## Setting the volume per atom of Y2C3N6 (C2/m) by way of the biaxial strain in the (001) plane

The question is at what biaxial strain in the (001) plane the volume per atom of Y2C3N6 (C2/m) equals 12.005 Å³, give or take 0.050 Å³. Each run is a PBEsol calculation in SIESTA 5.4.2. The choice is limited to -2.4, -1.2, 0, +1.2 and +2.4 %. Settings in between can't be run.

We start at 0 % and get 12.511 Å³.

So far the result is too high. We know that stretching a crystal usually gives it more volume. That points to -2.4 %, which gives 12.027 Å³.

That is within the tolerance, so the search stops here.